At which strain along [110] under uniaxial stress the volume per atom of MgSc (CsCl type) comes to 23.31 Å³, within 0.02 Å³, is settled here by calculations with r2SCAN in VASP. Only the settings -2, -1, 0, +1 and +2 % were available for the runs.

Starting at 0 %, the calculation gives 23.27 Å³.

It is known that stretching a crystal usually gives it more volume. With the present value too low, the next run therefore uses +2 %, which yields 23.52 Å³.

Choosing +1 %, which lies between 0 % and +2 %, where the target is bracketed, gives 23.38 Å³.

The search ends without a match. Between 0 % and +1 %, which are neighbours among the available settings, the result passes the target of 23.31 Å³, yet both values stay outside the tolerance. Of the two, 0 % comes closest, at 23.27 Å³, and linear interpolation places the target near +0.4 %.